This section determines the strain along [1-100] under uniaxial stress at which the uniaxial stress of Li3N (P6_3/mmc) reaches -1.98 GPa, within 0.30 GPa. The question is answered by calculations with PBE+D4 in VASP. Results can be obtained at -3, -1.5, +1.5 and +3 %, and at no other settings.

The first run, at +3 %, gives 2.35 GPa. The result so far is too high. The relation that more stretching needs more tensile stress determines the side on which the search continues, and the calculation at +1.5 % yields 1.41 GPa. According to a linear estimate from the last two runs, the target lies at about -3.9 %. The calculation is carried out at -3 %, the nearest available setting, and produces -4.27 GPa. A straight line through the last two runs reaches the target at about -1.2 %. The nearest available setting is -1.5 %, which gives -1.91 GPa. This result meets the target of -1.98 GPa: at -1.5 %, the value is -1.91 GPa. The search required four runs in total.